### Screening crystals that contain yttrium by volume per atom

Among 13 crystals that contain yttrium, we search for one whose volume per atom is 13.344 Å³ within 0.200 Å³. The candidates are calculated one by one with revPBE, using VASP.

For every candidate we already know the mean atomic mass, as listed below.

| candidate | structure | mean atomic mass (u) |
|---|---|---|
| Ba2YNbO6 | P4/mmm | 55.2 |
| YScN2 | C2/m | 40.5 |
| YSc2GaN4 | I4/mmm | 38.1 |
| KYHf2O6 | Amm2 | 58.1 |
| Y2GaInO6 | P-6m2 | 45.8 |
| YGaO3 | R32 | 41.3 |
| Ba2YNbO6 | Fm-3m | 55.2 |
| YScGa2O6 | R3 | 36.9 |
| YSc2AlN4 | I4/mmm | 32.7 |
| YSc2InN4 | I4/mmm | 43.7 |
| YAlO3 | R-3 | 32.8 |
| Y2O3 | P-3m1 | 45.2 |
| YZrHf2 | Pmm2 | 134.3 |

For crystals that contain yttrium, earlier calculations show that the volume per atom is mostly larger where the mean atomic mass is higher. We made use of this trend when choosing candidates.

We start with Y2O3, which gives 14.012 Å³. Since the value is too high, the next choice is YScN2, with a lower mean atomic mass of 40.5 u. Its result is 13.393 Å³. This crystal therefore meets the requirement, which completes the search after two runs.